The question is which strain along [110] under uniaxial stress gives MgZnSi2As4 (I-4) a volume per atom of 22.300 Å³, within 0.020 Å³. It was answered by calculations with PBEsol in VASP. Calculations are available only at the following settings: -3.6, -2.4, -1.2 and 0 %.

The first run, at -3.6 %, gives 22.055 Å³. The value so far is too low. Since stretching a crystal usually gives it more volume, the next setting to try is -1.2 %, which gives 22.297 Å³. That meets the target within the tolerance, which ends the search after two runs.